Goal: find the share of Ru replaced by Pt at which the density of states near the Fermi level of Ru (hcp) reaches 0.79 states/eV per atom, within 0.04 states/eV per atom. Calculations with r2SCAN in VASP 6.6.1 answer this. Relaxation was done separately, with PBEsol, ahead of these calculations. The settings open to us are limited to 0, 25, 50, 75 and 100 %.

Run one is at 75 % and gives 1.43 states/eV per atom. The value is above the target. A single run says nothing about direction, so 50 % is tried as well and gives 1.26 states/eV per atom. Not far enough yet. The next run, further along at 25 %, gives 1.01 states/eV per atom. By a straight line through the last two points, the target lies at about 3 %. The run at 0 %, the closest setting available, gives 0.77 states/eV per atom. The search ends with this run, as the result lies within the tolerance.